### Finding a crystal with a wanted minimum direct gap among crystals of space group R-3m

The question was which of 11 crystals of space group R-3m has a minimum direct gap of 2.84 eV, within 0.08 eV. The minimum direct gap had to be calculated with LAK in VASP 6.6.1 for one candidate at a time. The crystal structures had been relaxed beforehand with PBEsol. The mean atomic mass is already known for every candidate and is listed below:

```
candidate       mean atomic mass (u)
LiAgCl2                         46.4
Sc2AlInN4                       36.0
ZrTiO4                          33.8
InTlS2                          95.8
AuSbO2                          87.7
Ca2SbI                          82.2
Hf3Ge3N8                        61.8
Pb2TeS                         143.5
LiScS2                          29.0
Sc3GaN4                         32.6
SrZr2Nb2Pb2O12                  55.9
```

The search was guided by a trend seen in earlier results for crystals of space group R-3m, namely that a higher mean atomic mass mostly comes with a smaller minimum direct gap.

The first candidate was LiAgCl2, for which the minimum direct gap came out as 4.05 eV. Since this exceeds the target, I turned to a crystal with a higher mean atomic mass, namely AuSbO2 (87.7 u), and obtained 1.95 eV. The last two results, taken on a straight line, point to a mean atomic mass of about 70.2 u. With 61.8 u, Hf3Ge3N8 comes nearest of the remaining candidates, and its result was 0.26 eV. This went against the rule of thumb: with Hf3Ge3N8, the value moved further from the target. Evidently the mean atomic mass is not the only factor, and I continued. To bring the value up, the next crystal needed a lower mean atomic mass. I took SrZr2Nb2Pb2O12, with 55.9 u, and the result was 2.84 eV. This crystal is therefore the one sought, found after four runs.